Using PBEsol in VASP, we search for the share of O replaced by N at which the lattice parameter c of Hf2TiVO8 (Cm) equals 6.639 Å within 0.008 Å. Only the settings 0, 4.17, 6.25 and 12.5 % are available for runs.

We start at 12.5 % and obtain 6.549 Å.

Result of the first run: too low, at the end of the range of settings. The search therefore continues on the one remaining side, with 4.17 %, which gives 6.635 Å.

The result meets the target of 6.639 Å within tolerance, and the search is complete.